Selecting a candidate by mean nearest-neighbour distance from crystals of space group F-43m

Using SevenNet with SevenNet-l3i5, 9 crystals of space group F-43m are screened one at a time for a mean nearest-neighbour distance of 2.23 Å, within 0.03 Å.

The mean atomic mass of every candidate is already known and is listed below.

```
candidate   mean atomic mass (u)
Cr4FeCuS8                  41.70
SrCaHfPbO6                 60.94
HfTaW4                    182.47
AlNiWMo                    91.37
CoNi2Cu                    59.97
ZrCo4Mo                    70.48
CsLiCrO4                   36.55
SrSeO4                     38.43
Li2GaPt                    69.67
```

Among crystals of space group F-43m, a higher mean atomic mass has mostly gone with a larger mean nearest-neighbour distance in earlier results, and the search uses this as a guide.

Starting with CoNi2Cu gives a mean nearest-neighbour distance of 2.43 Å.

That is too high, so a crystal with a lower mean atomic mass is next: CsLiCrO4, with a mean atomic mass of 36.55 u. It gives 1.96 Å.

Linear estimate from the last two results: a mean atomic mass of about 50.00 u. The closest candidate left is Cr4FeCuS8, at 41.70 u, which yields 2.25 Å.

That matches the target of 2.23 Å, and the search ends after three runs.